## The band gap across crystals that contain aluminium and the search for a target value

The study searches 11 crystals that contain aluminium for one with a band gap of 1.978 eV, within 0.300 eV. We compute the band gap for one candidate after another, using r2SCAN+D3(BJ) in GPAW. The crystal structures stem from an earlier PBE+D3(BJ) relaxation.

We start from the mean atomic mass, which the table gives for each candidate.

```
candidate,structure,mean atomic mass (u)
Al2PCl,Pmn2_1,30.10
AlHO2,Pnma,15.00
Al2SeS,P2_1/m,41.25
AlHO2,Pnnm,15.00
AlCuBr2Cl2,Cm,53.54
Al8Se5S3,P3m1,44.18
AlCuBr4,Cmmm,68.36
AlBSbN,P-6m2,43.39
Al2SeS,R3m,41.25
Al5InAs3N3,P3m1,43.04
AlGa4In3Te8,P3m1,104.45
```

Earlier results for crystals that contain aluminium show that those with a higher mean atomic mass mostly have a smaller band gap. This guides the choice of candidates.

The first candidate is Al8Se5S3, and its band gap comes out as 1.557 eV. Since the value lies below the target, we choose a lower mean atomic mass and calculate Al2SeS (P2_1/m) (41.25 u), which gives 1.798 eV. This crystal is the one the search looks for, so it ends here.